# A target electron affinity among films with (11-20) faces

Let's find which of 13 films with (11-20) faces reaches an electron affinity of 3.72 eV, within 0.10 eV. The electron affinity of each candidate comes from WC in SIESTA, one at a time. Just so it's clear, the relaxation of the structures was done earlier, with PBE. So before starting, here is the band gap of each candidate, as found in earlier calculations.

| candidate | crystal structure | film | band gap (eV) |
|---|---|---|---|
| Ca2ClF3(11-20) | R3m | 3.9 Å | 5.869 |
| AgBiAsI(11-20) | P3m1 | 8.5 Å | 0.614 |
| HgSnCO(11-20) | R3m | 3.6 Å | 0.829 |
| Zn5Te3Se2(11-20) | R3m | 6.4 Å | 2.007 |
| AlInCdO4(11-20) | R3m | 6.7 Å | 1.191 |
| MgZnO2(11-20) | P3m1 | 4.9 Å | 2.282 |
| ZnCdTe2(11-20) | P3m1 | 11.3 Å | 1.612 |
| ZnGeAsP(11-20) | R3m | 8.0 Å | 0.250 |
| GaAlAs2(11-20) | R3m | 4.1 Å | 1.790 |
| BN(11-20) | wurtzite | 3.8 Å | 2.126 |
| GaBP2(11-20) | P3m1 | 8.8 Å | 0.640 |
| Li2TaNbO6(11-20) | R-3 | 10.4 Å | 3.100 |
| La2LuYO6(11-20) | P3m1 | 3.8 Å | 3.136 |

Earlier results for films with (11-20) faces show that those with a larger band gap mostly have a smaller electron affinity. That gives us a way to choose the next candidate.

So we try BN(11-20) first, and the electron affinity is 4.13 eV.

Since that's too high, we look for a larger band gap. For Li2TaNbO6(11-20) the band gap is 3.100 eV, and the result is 3.67 eV.

Since the result is within the tolerance of the target value, this is the crystal we wanted.